Let us find the biaxial strain in the (0001) plane at which TaSe2 (CdI2 type) reaches a mean nearest-neighbour distance of 2.586 Å, to within 0.001 Å. We try settings one at a time, calculating each with GPAW at the PBE+D3(BJ) level. Only the settings -4.5, -3, -1.5 and 0 % are open to us, so we work with these.

As a starting point we take 0 %, which gives 2.594 Å. So far the result is too high. Here it helps that stretching a crystal usually moves its atoms apart. Following that, we move to -3 %, which gives 2.579 Å. The last two runs define a straight line that meets the target at around -1.6 %. At -1.5 %, the closest setting, we get 2.586 Å. We are within the tolerance now, and the search stops.